### Setting the band gap of CdSi2SnO7 (C2): a search over biaxial strain in the (001) plane

CdSi2SnO7 (C2): the biaxial strain in the (001) plane is sought at which the band gap equals 2.714 eV within 0.010 eV. Runs use PBE in VASP. Runs are available only at -1.5, -0.75, 0, +0.75 and +1.5 %.

The first run, at 0 %, gives 2.607 eV. Too low. With one run the direction is unknown, so a second run is made at -0.75 %: 2.668 eV. By a linear estimate the target lies at about -1.32 %. The next run is at the nearest available setting, -1.5 %: 2.721 eV. The result lies within tolerance. Total: three runs.